The Debye temperature across crystals that contain oxygen: locating a target value

For 9 crystals that contain oxygen, the Debye temperature is computed candidate by candidate with PBEsol+D3(BJ) in SIESTA until one reaches 677.79 K within 20.00 K. The mean nearest-neighbour distance of the candidates, known from previous calculations, is listed below.

```
candidate  structure  mean nearest-neighbour distance (Å)
Ba2AgSbO6       I4/m                               2.1539
Ca2MgO3        P-3m1                               2.2643
Ca8Bi4SO        Cmmm                               2.6649
SrMgO2        P4/mmm                               2.3813
SiO2          rutile                               1.7671
Sr6SnPbO2      Fm-3m                               2.7294
LuAl3O6           R3                               1.8969
SrBiSbO6        P312                               2.1020
CdSnO3           R32                               2.1231
```

For crystals that contain oxygen, a lower Debye temperature is mostly found together with a larger mean nearest-neighbour distance, according to earlier results. Candidates are chosen accordingly.

Initial candidate: SrMgO2, with 590.85 K.

The last value lies below the target. Moving to a smaller mean nearest-neighbour distance, Ba2AgSbO6 (2.1539 Å) is calculated, and 324.40 K is obtained.

The rule of thumb fails for Ba2AgSbO6, showing that mean nearest-neighbour distance is an incomplete guide. Further candidates are evaluated. With the value below the target, the search moved to SiO2, a crystal with a smaller mean nearest-neighbour distance (1.7671 Å), which gives 1161.86 K.

A linear estimate in mean nearest-neighbour distance gives about 1.9907 Å. The best match left is LuAl3O6 (1.8969 Å), with 668.57 K.

This is the crystal that was sought, and the search ends.